## Worked example: which of the copper-doped crystals has the wanted substitution energy

Exercise: search 12 copper-doped crystals for a substitution energy of 5.280 eV. The tolerance is 0.200 eV. We calculate one candidate at a time with PET-OMat-S+D3(BJ) in UPET.

The table lists the distance to the site's neighbours of each candidate. These values come from earlier calculations.

```
candidate	crystal structure	defect	mean distance to neighbours (Å)
Mg3CdS4	R3m	Cu-doped, −1.5% biaxial strain in the (111) plane, cell of 32 atoms	2.3176
MgZn2S3	R3m	Cu-doped, cell of 24 atoms	2.3081
Mg3ZnO4	Pm-3m	Cu-doped, cell of 32 atoms	2.1395
SiC	zinc blende	Cu-doped, cell of 54 atoms	1.9806
MgZnGeO4	Imma	Cu-doped, cell of 28 atoms	2.0890
MgZn3SeS3	R3m	Cu-doped, cell of 32 atoms	2.3124
CdCl2	P-4m2	Cu-doped, cell of 24 atoms	2.2746
MgZn4O5	I4/mmm	Cu-doped, cell of 50 atoms	2.1515
CdHg4Te5	I-4m2	Cu-doped, cell of 30 atoms	2.5640
MgZn5Te3S3	Pm	Cu-doped, cell of 24 atoms	2.4640
MgZnO2	P2	Cu-doped, cell of 32 atoms	2.1409
BeI2	Ibam	Cu-doped, cell of 30 atoms	2.5908
```

We can use a trend found in earlier results for copper-doped crystals. In these crystals, the substitution energy is mostly lower where the distance to the site's neighbours is larger. That guides our choice. A first calculation for Cu-doped BeI2 yields a substitution energy of 1.523 eV. We are below the target. We therefore move to a smaller distance to the site's neighbours. The candidate Cu-doped Mg3ZnO4 has 2.1395 Å and gives 5.302 eV. The tolerance is met. We have found the crystal after two runs.